## Locating a desired mean nearest-neighbour distance among crystals that contain palladium

Among 10 crystals that contain palladium, one with a mean nearest-neighbour distance of 2.491 Å, within 0.009 Å, was searched for by calculating candidates one by one with MEAM in LAMMPS 22 Jul 2025. Known values of the mean atomic mass for all candidates are given in the following table.

\begin{tabular}{lrr}
\hline
candidate & structure & mean atomic mass (u) \\
\hline
Cu3Pd & Cu3Au type & 74.3 \\
TiPd & R-3m & 77.1 \\
Ni5Pd2 & C2/m & 72.3 \\
Ni7Pd & Pmmm & 64.7 \\
TiPd & CsCl type & 77.1 \\
Co5Pd & P4/mmm & 66.8 \\
AlPd8 & I4/mmm & 97.6 \\
Ni2Pd & Immm & 74.6 \\
Co3Pd & C2/m & 70.8 \\
Co4Pd & I4/mmm & 68.4 \\
\hline
\end{tabular}

Among crystals that contain palladium, a higher mean atomic mass has mostly gone with a larger mean nearest-neighbour distance in earlier results. The search was guided by this relation.

For Co4Pd, the first candidate, the calculated mean nearest-neighbour distance is 2.517 Å. With the value above the target, we turned to Co5Pd, whose mean atomic mass is lower at 66.8 u, giving 2.513 Å. Next, Ni7Pd was chosen for its lower mean atomic mass of 64.7 u, since the previous value was too high. It yields 2.485 Å. Accordingly, this is the crystal being sought, found after three runs.